We ask at which share of Pt replaced by Ni the lattice parameter c of AgPt (WC type) reaches 4.749 Å within 0.002 Å, and answer this with EAM calculations in LAMMPS 22 Jul 2025. We compute this quantity only at 0, 5.56, 8.33 and 12.5 %.

At 0 %, the calculation yields 4.782 Å.
The search starts at one end of the range, where the value turns out too high. The remaining settings all lie on one side, and the run with 5.56 % returns 4.767 Å.
A linear estimate from the last two runs puts the target near 12.2 %, so we run at 12.5 %, the closest available setting, and obtain 4.748 Å.
This result lies within the tolerance, and the search ends.